**Data on sheets that contain tellurium: selection by interlayer binding energy**

Which of 16 sheets that contain tellurium has an interlayer binding energy of 0.3758 J/m², within 0.0080 J/m²? The interlayer binding energy is calculated for one candidate at a time, with rev-vdW-DF2 in VASP 6.6.1. Earlier calculations provide the layer spacing of every candidate. The values are shown below.

| candidate | form | layer spacing (Å) |
|---|---|---|
| GeSb2Te4 | parallel, Te over Sb | 14.23 |
| CoTe2 | turned 180°, Te over Te | 6.01 |
| GeSb2Te3S | turned 180°, Te over Te | 14.53 |
| Ti2PTe2 | parallel, Te over P | 9.59 |
| HfTeSe | parallel, Se over Se | 6.48 |
| GeBiSbTe4 | turned 180°, Te over Ge | 14.20 |
| SnSb2Te4 | turned 180°, Te over Sb | 14.07 |
| Bi2Te2Se | parallel, Te over Te | 10.04 |
| Ga2TeSe | parallel, Te over Ga | 8.24 |
| Sc2GeTe2Se2 | parallel, Se over Te | 14.58 |
| WTeS | turned 180°, S over W | 6.63 |
| VTe2 | turned 180°, Te over Te | 7.54 |
| MoTeSe | turned 180°, Te over Mo | 6.77 |
| PtTe | parallel, Te over Te | 7.53 |
| MoTe2 | parallel, Te over a hollow | 7.04 |
| HgPbTe2 | parallel, Te over Hg | 8.48 |

The choice was guided by earlier results for sheets that contain tellurium, in which the interlayer binding energy is mostly lower where the layer spacing is larger.

1. The first candidate is SnSb2Te4, and its interlayer binding energy comes out as 0.3401 J/m².
2. A crystal with a smaller layer spacing is required, as the last value is too low. Ti2PTe2, whose layer spacing is 9.59 Å, yields 0.3813 J/m².

The target 0.3758 J/m² is thereby met, so this crystal was taken as the one looked for.